For Zn2Hg2Te2SeS (P3m1), we look for the strain along [0001] under uniaxial stress at which the mean nearest-neighbour distance comes to 2.516 Å, allowing a deviation of 0.001 Å. Each run uses PBEsol in VASP. Calculations are available only at the following settings: -3, -1.5, 0, +1.5 and +3 %.

A first calculation at 0 % returns 2.501 Å. Physics tells us that stretching a crystal usually moves its atoms apart. With the current value too low, the search moves to +1.5 %, which gives 2.508 Å. Next, a straight line through the two latest points suggests about +3.2 %. The nearest available choice, +3 %, yields 2.516 Å. We have reached the target of 2.516 Å within the tolerance, so we stop.

For reference, all runs from this exercise are collected here in the order they were carried out.

| strain (%) | mean nearest-neighbour distance (Å) |
|---|---|
| 0 | 2.501 |
| 1.5 | 2.508 |
| 3 | 2.516 |